Finding the pressure that gives SrZrAl2O6 (I-42m) the right density

The question is which pressure gives SrZrAl2O6 (I-42m) a density of 5.586 g/cm³, within a tolerance of 0.010 g/cm³. Each step is a calculation with LDA, carried out in SIESTA. Runs are available at 0, 2.5, 5 and 10 GPa and at no other settings.

A first calculation at 5 GPa yields 5.676 g/cm³. So far the result is too high. Physics offers a guide here: pressure raises the density. Following that hint, the next run uses 2.5 GPa and yields 5.614 g/cm³.

Since the last step was on course but too small, the next run is placed further along, at 0 GPa, and yields 5.549 g/cm³. The search closes without a match. The target of 5.586 g/cm³ lies between the results for 0 GPa and 2.5 GPa, two adjacent settings, but both miss by more than the tolerance allows. Of the pair, 2.5 GPa comes nearest with 5.614 g/cm³. Interpolating linearly between them puts the target at about 1.4 GPa.